The minimum direct gap of Sc3AlB2N6 (Cm) should come to 1.518 eV, within 0.010 eV. The question is which biaxial strain in the (001) plane achieves this, and LDA calculations in CP2K settle it. These calculations start from structures relaxed with PBE. Runs were possible at a fixed set of values, namely -0.5, 0, +0.5 and +1 %.

A first run at +1 % returns 1.674 eV. The first run sat at one end of the range of settings, and its result came out too high. That leaves settings on one side only. The next run, at 0 %, gives 1.518 eV. That counts as a match for 1.518 eV. The search stops after two runs.